**Matching a target formation energy within crystals of space group C2/m**

The aim was to identify which of 12 crystals of space group C2/m had a formation energy of -2.392 eV/atom within 0.090 eV/atom. Candidates were calculated one after the other with AM05 in SIESTA 5.4.2.

Values of the mean nearest-neighbour distance from earlier calculations were available for all candidates and are given below.

| candidate | mean nearest-neighbour distance (Å) |
|---|---|
| TlBiTeSe | 3.0896 |
| ScTaO4 | 1.9339 |
| TiTlPSe5 | 2.4109 |
| Ti5Te8 | 2.7291 |
| Ta2W3 | 2.7469 |
| ScIn2Cu3O6 | 1.9165 |
| YSc2Cu3O6 | 1.9099 |
| LaNbSn2O6 | 2.0929 |
| ZrNbN2 | 2.2157 |
| Sn4Te2SeS | 2.9955 |
| Hf5C5O2 | 1.9347 |
| Nb2O5 | 1.8662 |

Candidates were chosen according to earlier findings for crystals of space group C2/m, in which a larger mean nearest-neighbour distance mostly accompanied a higher formation energy. The first candidate was Ta2W3, with a calculated formation energy of -0.083 eV/atom. This result was too high, so a crystal with a smaller mean nearest-neighbour distance was taken next: Nb2O5, with 1.8662 Å, gave -2.678 eV/atom. The last two results, joined by a straight line, pointed to a mean nearest-neighbour distance of about 1.9633 Å. Among those left, Hf5C5O2 was closest at 1.9347 Å, and it gave -1.319 eV/atom. The value lay above the target, and the search moved to a smaller mean nearest-neighbour distance. The candidate YSc2Cu3O6, with a mean nearest-neighbour distance of 1.9099 Å, gave -2.370 eV/atom. This crystal was accordingly the one sought, and no further candidates were examined after four runs.